Target: a volume per atom of 10.5 Å³ ± 0.1 Å³ for Si3Ge3N8 (Cc), by adjusting the pressure. Calculations: r2SCAN, VASP 6.6.1. The calculations can be run at 0, 5, 10 and 20 GPa and at no other settings.

Starting at 0 GPa, the result is 11.4 Å³. The current result is too high, and pressure lowers the volume per atom. The search therefore moves to 10 GPa and obtains 10.9 Å³. A straight line through the two latest runs hits the target near 18.0 GPa, so the next run is at 20 GPa. It gives 10.5 Å³. The result lies within the tolerance, and the search ends after three runs.

The table below lists all runs described above, in the order in which they were made.

| pressure (GPa) | volume per atom (Å³) |
|---|---|
| 0 | 11.4 |
| 10 | 10.9 |
| 20 | 10.5 |